The question now is at which biaxial strain in the (001) plane the mean nearest-neighbour distance of Sr2HfSnO6 (P4/m) reaches 2.142 Å, to within 0.001 Å. I answer it with LDA calculations in SIESTA. For this question I work with the settings -1, 0, +1 and +2 % only, because those are the ones at which a run can be done.

At 0 % I obtain 2.151 Å.

Since the value is too high and stretching a crystal usually moves its atoms apart, I shift to -1 %. The result there is 2.142 Å.

This is near enough to 2.142 Å, and the search is finished.